We require the share of La replaced by Y that brings the density of LaSe (rock salt) to 6.519 g/cm³ (tolerance 0.030 g/cm³). Runs were made with VASP 6.6.1 at the LDA level. Calculations can only be run at the following settings: 0, 25, 50, 75 and 100 %.

At 100 % the result is 6.185 g/cm³.

The first result, taken at the end of the range, falls short of the target. That leaves settings on one side only, and 50 % is tried next, giving 6.461 g/cm³.

The last step went the right way but not far enough, so the next run was at 25 %. It gives 6.609 g/cm³.

Neither 25 % nor 50 % gives a result within tolerance, although the target of 6.519 g/cm³ lies between them and no setting sits between the two. The closer of the pair is 50 %, with 6.461 g/cm³. Interpolating linearly gives an estimate of about 40 %.